**Search over biaxial strain in the (001) plane for a chosen mean nearest-neighbour distance of Si2Ge2SnC (Cm)**

This search looks for the biaxial strain in the (001) plane that brings the mean nearest-neighbour distance of Si2Ge2SnC (Cm) to 2.164 Å, to within 0.002 Å, using r2SCAN calculations in VASP. The workflow accepts -1.2, 0, +1.2 and +2.4 % as settings and no others.

Starting at 0 %, the run returns 2.139 Å. +2.4 % is chosen next because the value is too low and stretching a crystal usually moves its atoms apart. The calculation returns 2.164 Å. With this result inside the tolerance, the workflow finishes after two runs.